In search of the right strain along [1-100] under uniaxial stress: the mean nearest-neighbour distance of GaIn5Se5S (P3m1)

For GaIn5Se5S (P3m1), I searched for the strain along [1-100] under uniaxial stress that sets its mean nearest-neighbour distance to 2.6115 Å, within 0.0007 Å, using PBE+D3(BJ) in GPAW 26.7.0. Only the following settings could be computed: -1.5, 0, +1.5 and +3 %.

My first run, at 0 %, gives 2.6060 Å. So far the value was too low. It is well established that stretching a crystal usually moves its atoms apart, so the next setting to try was +3 %, and it gave 2.6111 Å. Since this is within the tolerance, there was no need for another run.